At what biaxial strain in the (0001) plane does the volume per atom of GaB4P2N3 (R3m) equal 9.990 Å³ to within 0.020 Å³? This is determined by GFN1-xTB calculations in tblite 0.8.0. Calculations are available only at the following settings: 0, +1, +2 and +3 %.

At +3 % the calculation yields 10.146 Å³. Present result: too high. Relevant relation: stretching a crystal usually gives it more volume. Next setting: +1 %. Result at +1 %: 9.832 Å³. From the last two runs a linear estimate gives about +2.0 %, so the next run is at +2 %, the nearest setting to it. It returns 9.990 Å³. The deviation from 9.990 Å³ is within the tolerance. The search is complete after three runs.